Among 9 crystals that contain hafnium, which one has a density of states near the Fermi level of 0.890 states/eV per atom, to within 0.020 states/eV per atom? Each candidate is calculated in turn with vdW-DF2, using SIESTA 5.4.2. Before these calculations, all structures were relaxed using r2SCAN.

The table below lists the mean atomic mass of each candidate, which is already known.

<table>
<tr><th>candidate</th><th>mean atomic mass (u)</th></tr>
<tr><td>ZrHfN2 (R-3m)</td><td>74.4</td></tr>
<tr><td>ZrHfWC (P-6m2)</td><td>116.4</td></tr>
<tr><td>HfNb2C3 (P-3m1)</td><td>66.7</td></tr>
<tr><td>Hf2NbMoN4 (I-4m2)</td><td>75.2</td></tr>
<tr><td>Hf2TiNbN4 (I-4m2)</td><td>69.2</td></tr>
<tr><td>HfCu2P2 (P-3m1)</td><td>73.5</td></tr>
<tr><td>HfTiWC (P-6m2)</td><td>105.6</td></tr>
<tr><td>HfV2C3 (P-3m1)</td><td>52.7</td></tr>
<tr><td>Hf2Ir (I4/mcm)</td><td>183.1</td></tr>
</table>

Among crystals that contain hafnium, a higher mean atomic mass has mostly gone with a higher density of states near the Fermi level in earlier results. This helps us decide which candidate to try. The first candidate is Hf2NbMoN4, whose density of states near the Fermi level comes out at 0.553 states/eV per atom. This is too low, so the next candidate should have a higher mean atomic mass: ZrHfWC, with 116.4 u. It gives 0.900 states/eV per atom. This is the crystal we were looking for, so the search stops here.